Using vdW-DF-C09 in SIESTA, candidates from 11 crystals of space group Cm are calculated one after another until one has a formation energy of −1.4380 eV/atom, within 0.0500 eV/atom. Candidates and their volume per atom, known from earlier calculations:

| candidate | volume per atom (Å³) |
|---|---|
| Cd4HgTe5 | 33.90 |
| Mg2SeS | 24.82 |
| SiGe2Sn | 25.56 |
| Ga2In3N5 | 14.06 |
| Zr4Hf4C3N5 | 12.04 |
| Zn2CdO3 | 13.18 |
| Cd4HgS5 | 24.61 |
| Al3B3Sb2N4 | 13.93 |
| GaInSbAs | 29.00 |
| MgZnCd2Se4 | 26.65 |
| Ti2TeSe2S | 21.88 |

Earlier results show a pattern for crystals of space group Cm. Those with a larger volume per atom mostly also have a higher formation energy, which guides the next pick.

1. For Ga2In3N5, the first candidate, the result is −0.3828 eV/atom.
2. The result exceeds the target, so the search moves to a smaller volume per atom: Zn2CdO3 (13.18 Å³) yields −1.4611 eV/atom.

This is the crystal the search was for, and no further candidate is checked.